**Which of the crystals that contain titanium meets a set density of states near the Fermi level**

This search looked for a density of states near the Fermi level of 1.05 states/eV per atom, within 0.03 states/eV per atom, among 13 crystals that contain titanium. The density of states near the Fermi level was computed candidate by candidate with rSCAN in Quantum ESPRESSO 7.5. Before these calculations, the structures were relaxed with r2SCAN.

For all candidates, the mean atomic mass was known beforehand:

\begin{tabular}{lr}
\hline
candidate & mean atomic mass (u) \\
\hline
TiNbAlC (P-6m2) & 44.9 \\
HfTi3Si4 (Pmmm) & 54.3 \\
TiMo (R-3m) & 71.9 \\
TiMo (CsCl type) & 71.9 \\
TiPd (Pmma) & 77.1 \\
TiTaVSi6 (P2) & 49.8 \\
TiNbCN (P4/mmm) & 41.7 \\
TiNbN2 (P4/mmm) & 42.2 \\
TiMo (Cmmm) & 71.9 \\
TiNbMoSi6 (P2) & 45.0 \\
TiTaNbMo3 (Cmm2) & 101.6 \\
TiAg (P4/nmm) & 77.9 \\
TiH2 (I4/mmm) & 16.6 \\
\hline
\end{tabular}

The choice of candidates followed a trend seen in earlier results for crystals that contain titanium: where the mean atomic mass was higher, the density of states near the Fermi level was mostly higher as well.

The search began with TiTaVSi6, which gave 0.28 states/eV per atom.

Too low. A higher mean atomic mass was sought, and TiPd, at 77.1 u, gave 1.04 states/eV per atom.

It matched 1.05 states/eV per atom within the tolerance, which identified it as the crystal looked for. The search took two runs.